Searching among point defects in crystals that contain niobium for a chosen change in volume per atom

The task is to find, among 12 point defects in crystals that contain niobium, one whose change in volume per atom equals -0.8 % to within 0.1 %. Candidates are calculated one after another with PBEsol, using the unnamed code.

Each candidate's distance to the site's neighbours is known from earlier work of this kind and is shown in the following table.

\begin{tabular}{lrrr}
\hline
candidate & crystal structure & defect & mean distance to neighbours (Å) \\
\hline
Nb2C & CdI2 type & Bi-doped, cell of 27 atoms & 2.543 \\
Ta2Nb4C3 & Cm & W-doped, cell of 27 atoms & 2.140 \\
HfNb3O8 & R-3m & 12.5\% N & 2.122 \\
Nb & bcc & Cr-doped, cell of 32 atoms & 2.747 \\
LiNbO3 & R3c & Gd-doped, cell of 40 atoms & 2.191 \\
Ta2NbW5 & P2/m & 12.5\% Hf & 2.806 \\
LaNbO4 & I4\_1/a & 25\% Ce & 2.458 \\
Li2TaNbO6 & R3 & Zr-doped, cell of 40 atoms & 2.081 \\
Ba2NbGaO6 & P4/mmm & F-doped, cell of 40 atoms & 2.205 \\
TaNb3Al12 & P2/m & Ni-doped, cell of 32 atoms & 2.773 \\
Nb3Te & Pm-3n & 25\% Se & 2.876 \\
NbIr3 & Cu3Au type & 16.7\% Co & 2.719 \\
\hline
\end{tabular}

Previous results for point defects in crystals that contain niobium reveal that the distance to the site's neighbours and the change in volume per atom tend to move in opposite directions, those with a larger distance to the site's neighbours mostly having a smaller change in volume per atom. This helps to narrow the search.

For HfNb3O8 with 12.5% N, the first crystal examined, the result is 0.7 %. With the value above the target, LaNbO4 with 25% Ce is chosen for its larger distance to the site's neighbours of 2.458 Å. Its result is -0.8 %. The result identifies this crystal as the one sought, which concludes the search.